The task is to find the biaxial strain in the (100) plane at which ZrHfSn2Pb4O12 (Amm2) has a strain normal to the plane of -0.303 %, to within 0.060 %. The calculations use PBEsol in the unnamed code. Keep in mind that runs exist only for -1, -0.5, +0.5 and +1 %, so the answer must be one of these settings.

Run one is made at -0.5 %. It gives 0.315 %. The value so far is too high. Since a crystal that is stretched in a plane usually gets thinner across it, the next setting to try is +1 %, which gives -0.604 %. A linear estimate from the last two results puts the target near +0.51 %. We run the closest available setting, +0.5 %, and obtain -0.310 %. That result is close enough to the target of -0.303 %, and no further runs are needed.